## Target in-plane stress of YScAl2O6 (P-3m1) and the biaxial strain in the (10-10) plane that yields it

Using GPAW 26.7.0 with PBEsol, we locate the biaxial strain in the (10-10) plane at which YScAl2O6 (P-3m1) reaches an in-plane stress of -3.266 GPa to within 0.700 GPa. The available settings are limited to -2.4, -1.2, +1.2 and +2.4 %.

The search begins at +1.2 %, which gives 3.530 GPa. So far the result is too high. From physics, more stretching needs more tensile stress. This points to -1.2 %, and the run gives -3.719 GPa. The search therefore ends after two runs, since the result falls within the tolerance. Interpolating between the runs, we estimate that exactly -3.266 GPa is reached at about -1.05 %.